**Tuning the biaxial strain in the (001) plane to reach a chosen density in PbZrO3 (P4mm)**

Here is the question. At which biaxial strain in the (001) plane does the density of PbZrO3 (P4mm) reach 8.262 g/cm³, within 0.010 g/cm³? We answer it with LDA calculations in CP2K 2026.2. Nothing between the listed points is computed. The available settings are -0.75, 0, +0.75 and +1.5 %.

We start at 0 %. The result is 8.208 g/cm³.

The value came out too low. What we know is that stretching a crystal usually lowers its density. So -0.75 % is the sensible next step. It gives 8.263 g/cm³.

That result falls inside the tolerance. The search ends here, with two runs in total.

Exactly 8.262 g/cm³ would lie near -0.736 %. That follows from interpolating between the runs.